The question here is at which pressure the volume per atom of GaCuSe2 (I-42d) reaches 21.197 Å³, within 0.060 Å³, and calculations with PBEsol+U in VASP are used to answer it. At our disposal are runs at the settings 0, 1, 2, 3 and 4 GPa and at no others, and it is within this set that the answer has to be found.

We begin at 0 GPa, where the calculation gives 21.521 Å³. It is known that pressure lowers the volume per atom. With the current value too high, this fixes the side on which the search must continue, and the run with 1 GPa returned 21.212 Å³. This lies within the tolerance, and the search ends here.